Among 10 gallium-doped crystals that contain oxygen, which reaches a change in volume per atom of −0.68 % to within 0.10 %? SevenNet 0.13.0 calculations with SevenNet-0, one candidate at a time, will tell.

The candidates and their distances to the site's neighbours, as obtained in earlier calculations:

| candidate | crystal structure | defect | mean distance to neighbours (Å) |
|---|---|---|---|
| IrO2 | P4_2/mnm | Ga-doped, cell of 24 atoms | 1.995 |
| CaZn2O3 | P3m1 | Ga-doped, cell of 24 atoms | 1.931 |
| ZrHfSi2O8 | I-4m2 | Ga-doped, cell of 48 atoms | 1.822 |
| InCuO2 | R-3m | Ga-doped, cell of 28 atoms | 2.045 |
| Ta2NiO6 | P4_2/mnm | Ga-doped, cell of 36 atoms | 2.030 |
| Al2O3 | R-3c | Ga-doped, cell of 40 atoms | 1.996 |
| Na2CdSiO4 | C222_1 | Ga-doped, cell of 32 atoms | 1.866 |
| CdSnO3 | Pnma | Ga-doped, cell of 40 atoms | 2.500 |
| Ba2SrSn3O9 | P4/mmm | Ga-doped, cell of 30 atoms | 2.029 |
| GeSn3O8 | Immm | Ga-doped, cell of 24 atoms | 2.025 |

In earlier results for gallium-doped crystals that contain oxygen, distances to the site's neighbours and changes in volume per atom mostly move in opposite directions: a larger distance to the site's neighbours, a smaller change in volume per atom. The selection follows this trend. We start with Ga-doped ZrHfSi2O8 and obtain 1.47 %. The result is above the target. We move to a larger distance to the site's neighbours and take Ga-doped InCuO2 (2.045 Å), which gives −2.85 %. A straight line through the last two results gives a target distance to the site's neighbours of about 1.933 Å. Ga-doped CaZn2O3, at 1.931 Å, is the closest one left and yields 1.03 %. From the last two results, a linear estimate puts the target near a distance to the site's neighbours of 1.981 Å. The next candidate is therefore Ga-doped IrO2, with 1.995 Å. It gives −0.72 %. After four runs, Ga-doped IrO2 gives −0.72 %, which meets the target.